Finding a crystal with the wanted surface energy among films with (11-20) faces

Using PET-OMat-S in UPET, we go through 11 films with (11-20) faces one by one, looking for a surface energy of 2.17 J/m² within 0.10 J/m².

From earlier calculations, the mean nearest-neighbour distance is already known for every candidate:

| candidate | crystal structure | film | mean nearest-neighbour distance (Å) |
|---|---|---|---|
| FeNiAs4(11-20) | R-3m | 8.2 Å | 2.40 |
| Cu4Ag3Pt(11-20) | R3m | 6.8 Å | 2.58 |
| TaNb3C4(11-20) | R-3m | 7.9 Å | 2.17 |
| Cd2TeSe(11-20) | R3m | 8.9 Å | 2.69 |
| Ti4AlCdC2(11-20) | P-6m2 | 4.6 Å | 2.24 |
| VN(11-20) | WC type | 8.1 Å | 1.99 |
| ZrNbSiB(11-20) | R3m | 6.8 Å | 2.32 |
| ScNbC2(11-20) | R-3m | 8.0 Å | 2.17 |
| PdPtSi4(11-20) | R-3m | 8.7 Å | 2.50 |
| Al2Ga2InAs5(11-20) | R3m | 6.1 Å | 2.49 |
| CdS(11-20) | wurtzite | 8.3 Å | 2.51 |

Earlier results for films with (11-20) faces show that those with a larger mean nearest-neighbour distance mostly have a lower surface energy, which helps choose where to look next.

We start with TaNb3C4(11-20), which gives a surface energy of 2.81 J/m².

Being too high, this points towards a larger mean nearest-neighbour distance. The candidate ZrNbSiB(11-20), with a mean nearest-neighbour distance of 2.32 Å, gives 2.21 J/m².

This crystal meets the requirement, which finishes the search after two runs.